For IrO2 (rutile), the question is which pressure brings the lattice parameter c to 3.134 Å, within 0.001 Å. This is answered by calculations with LDA in SIESTA. Runs are limited to 0, 1.5, 3 and 6 GPa, and no intermediate settings are available.

The first run, at 0 GPa, gives 3.138 Å.

Physically, pressure usually shortens the lattice parameters. As the value so far is too high, the next run was made with 1.5 GPa, which yields 3.136 Å.

A linear estimate from the last two results places the target near 3.0 GPa. We therefore run at 3 GPa, the closest available setting, and obtain 3.134 Å.

The target value is thus reached within the tolerance, and the search ends at this point.